**Matching a set volume per atom for ZrHfV2Si4 (Pmm2) by varying the pressure**

This entry records a search for the pressure that brings the volume per atom of ZrHfV2Si4 (Pmm2) to 14.76 Å³, with a tolerance of 0.05 Å³. Each run uses r2SCAN in GPAW. Calculations are available only at 0, 2.5, 5 and 10 GPa.

The initial calculation, at 0 GPa, returns 15.72 Å³.

At this stage the result is too high. It is known that pressure lowers the volume per atom, so the search moved to 5 GPa, which gave 15.21 Å³.

The last two runs, joined by a straight line, reach the target at approximately 9.4 GPa. The next run is therefore at 10 GPa, which gives 14.78 Å³.

With 14.78 Å³ at 10 GPa, the target of 14.76 Å³ is reached. In total, three runs were made.